Calculations with PET-OMat-S+D3(BJ) in UPET are used to find the pressure at which the volume per atom of WMo3Se2S6 (Cm) comes to 16.6 Å³, to within 0.1 Å³. Calculations are available only at 0, 1.5, 3 and 6 GPa.

A first calculation at 1.5 GPa yields 17.6 Å³.

Because pressure lowers the volume per atom, a value that is too high points to 6 GPa as the next setting. This run gives 16.6 Å³.

This is within the tolerance of the target, and the search ends here.